The task: find the thickness of a film with (111) faces at which Mg2C (antifluorite) has an electron affinity of 2.214 eV, within 0.010 eV. We use PBEsol in the unnamed code for each run. The calculations can be done at 9.4, 12.5, 15.7 and 18.8 Å. No other settings are available.

First run: at 9.4 Å, we get 2.384 eV.
The first run sat at one end of the settings, and the value was too high. There is nowhere to go but the other way. So the next run uses 12.5 Å, which gives 2.279 eV.
That step went the right way, but not far enough. The next run is at 15.7 Å, further on. It gives 2.211 eV.
The search ends here, after three runs, since this result meets the target within the tolerance.